### Finding the pressure that gives TaWTe2Se2 (P-6m2) the lattice parameter c I want

Which pressure brings the lattice parameter c of TaWTe2Se2 (P-6m2) to 12.85 Å, within 0.04 Å, can be answered with rev-vdW-DF2 calculations in VASP 6.6.1, and that is what was done here. The choice is restricted to 0, 2, 4 and 6 GPa, since those are the only settings at which runs can be made.

The search begins at 2 GPa, which gives 13.08 Å.

At this point the result is too high. We know that pressure usually shortens the lattice parameters, so the search moves to 4 GPa, and that run gives 12.85 Å. That meets the target within the tolerance, so we can stop here.